### Screening crystals of four elements for a given shear modulus

Which of 12 crystals of four elements has a shear modulus of 15.3 GPa, within 2.0 GPa? The shear modulus is calculated with SevenNet-0 in SevenNet, one candidate at a time.

Here are the mean nearest-neighbour distances of all candidates, taken from earlier calculations.

| candidate | structure | mean nearest-neighbour distance (Å) |
|---|---|---|
| La2SiGeO7 | Cm | 1.8247 |
| Sr2Ca2Sb2O | Imm2 | 2.7836 |
| BaYbMg4Bi4 | C2/m | 3.0436 |
| ZrVRuSi2 | I-4m2 | 2.4754 |
| ScFeBi2O6 | R3 | 2.0921 |
| Nb2Al5Cu2Rh5 | P4mm | 2.5868 |
| La2ScGaO6 | P-6m2 | 2.0907 |
| Sr4Hf3NbO12 | P-1 | 2.1780 |
| Cd2SnTe2Se | Imm2 | 2.9541 |
| Sr2InPO6 | Fm-3m | 1.9936 |
| Ca4BiSbO | Cmcm | 2.7122 |
| HfTi2VO8 | Cm | 1.8815 |

Earlier results for crystals of four elements show that those with a larger mean nearest-neighbour distance mostly have a lower shear modulus. This guides the choice of the next candidate. For Sr4Hf3NbO12, the first candidate, the result is 66.8 GPa. Too high, so a larger mean nearest-neighbour distance is wanted next. BaYbMg4Bi4, with 3.0436 Å, gives 11.0 GPa. The linear estimate from the last two results is a mean nearest-neighbour distance of about 2.9769 Å. The closest remaining candidate is Cd2SnTe2Se (2.9541 Å). It gives 16.3 GPa. This crystal is the one that was looked for, so the search stops here.